Calculations with WC in Quantum ESPRESSO 7.5, carried out for one candidate at a time, are used to find which of 9 films that contain nitrogen has an electron affinity of 4.81 eV within 0.10 eV. A relaxation with PBEsol preceded these calculations and supplied the crystal structures. The table below lists the band gap of each candidate, taken from earlier calculations.

\begin{tabular}{lrrr}
\hline
candidate & crystal structure & film & band gap (eV) \\
\hline
GaIn3N4(010) & Cm & 8.6 Å & 0.57 \\
In2PN(11-20) & P3m1 & 9.5 Å & 0.31 \\
GaAlN2(110) & – & 8 Å, Al at the surface & 0.98 \\
La2Si3N4O3(100) & P-42\_1m & 11.7 Å & 1.90 \\
ScAlN2(11-20) & P3m1 & 10.0 Å & 2.24 \\
AlN(110) & zinc blende & 7.7 Å & 2.30 \\
Sc4AlN5(110) & C2/m & 8.8 Å & 0.69 \\
SiGeN2O(010) & Cm & 8.9 Å & 1.96 \\
BN(10-10) & wurtzite & 6.6 Å & 4.52 \\
\hline
\end{tabular}

For films that contain nitrogen, previous results show a smaller electron affinity in most cases where the band gap is larger. This relation directs the search. The first candidate is SiGeN2O(010), with an electron affinity of 4.61 eV. As the result falls short of the target, the next candidate has a smaller band gap. This is La2Si3N4O3(100), at 1.90 eV, which gives 2.17 eV. The result for La2Si3N4O3(100) moved away from the target, contrary to the rule of thumb, so the band gap does not determine the outcome alone. The search continues. A result below the target calls for a crystal with a smaller band gap. The next candidate, In2PN(11-20) (0.31 eV), gives 4.73 eV. The result matches the target of 4.81 eV within the tolerance, so this is the crystal that was looked for.